# Searching crystals that contain aluminium for a target minimum direct gap

Among 9 crystals that contain aluminium, one with a minimum direct gap of 2.160 eV (tolerance 0.200 eV) is wanted. Candidates are calculated singly with HSE06@PBE in GPAW. All calculations start from structures relaxed with PBEsol. The mean atomic mass is available for each candidate beforehand:

```
candidate      structure  mean atomic mass (u)
Al4Ga3As5P2           Cm                 53.83
LaAl2BiO6            R32                 49.78
Al2GaBN4              Cm                 23.82
BaZrAl2O6           Imm2                 37.85
Al2GaInSbAsP2         Pm                 62.14
SrAlS2F           P4/mmm                 39.54
AlIn3As4           P-4m2                 83.89
MgZrAl2O6           Imm2                 26.55
Al2O3               R-3c                 20.39
```

The choice of candidate follows a trend seen in earlier results for crystals that contain aluminium: a higher mean atomic mass mostly comes with a smaller minimum direct gap.

For AlIn3As4, the first candidate, the calculated minimum direct gap is 0.799 eV.

The result is below the target. We move to a lower mean atomic mass and try Al4Ga3As5P2 (53.83 u), which gives 2.369 eV.

A straight line through the last two results puts the target at a mean atomic mass of about 57.83 u. Of the remaining candidates, Al2GaInSbAsP2 comes nearest (62.14 u) and gives 0.942 eV.

The search was aimed at 2.160 eV and is now closed without a result. Going by the results and the rule used to pick candidates, the mean atomic mass should lie between 53.83 u and 62.14 u. No untried candidate sits in that interval. The best approach came from Al4Ga3As5P2, with 2.369 eV.